At which pressure does the lattice parameter a of AlRu (CsCl type) come to 2.972 Å, within 0.002 Å? Calculations with r2SCAN in the unnamed plane-wave code answer this. Runs are possible at 0, 2.5, 5 and 10 GPa only.

The search begins at 0 GPa, which yields 2.982 Å. The current value is too high. It is known that pressure usually shortens the lattice parameters. This points the search to 5 GPa, and the run there gives 2.960 Å. By a linear estimate from the last two runs, the target lies at about 2.3 GPa. At the nearest setting, 2.5 GPa, the result is 2.971 Å. The value falls within the tolerance of the target, which ends the search.